Question: for which biaxial strain in the (11-20) plane is the effective hole mass of Ga5InN6 (R3) equal to 0.330 mₑ, within 0.005 mₑ? I settle it with calculations at the PBE level in Quantum ESPRESSO 7.5. For the calculations, I am limited to -0.8, 0, +0.8 and +1.6 %.

I start at +1.6 %, which gives 0.304 mₑ.

I began with the setting at the end of the range. The value there is too low, so the remaining candidates all lie on one side, and I continue with 0 %, which gives 0.373 mₑ.

The straight line through the last two runs crosses the target at about +1.00 %. I therefore calculate at +0.8 %, the nearest setting, which yields 0.327 mₑ.

That is close enough to the target of 0.330 mₑ, and I stop.